Target lattice parameter a for GeSnTeS (P4/mmm): search over pressure

The aim is to find the pressure at which the lattice parameter a of GeSnTeS (P4/mmm) reaches 4.14 Å, within 0.01 Å. This is determined by calculations with PBEsol in GPAW 26.7.0. Calculations are available only at the following settings: 0, 2, 4 and 6 GPa.

At 0 GPa, the first run yields 4.19 Å.

It is known that pressure usually shortens the lattice parameters. As the value was too high, the search moved to 4 GPa, and the result was 4.10 Å.

Linear estimation from the last two runs places the target near 2.2 GPa. The closest available setting, 2 GPa, gives 4.14 Å.

This is within the tolerance, and the search was stopped after three runs.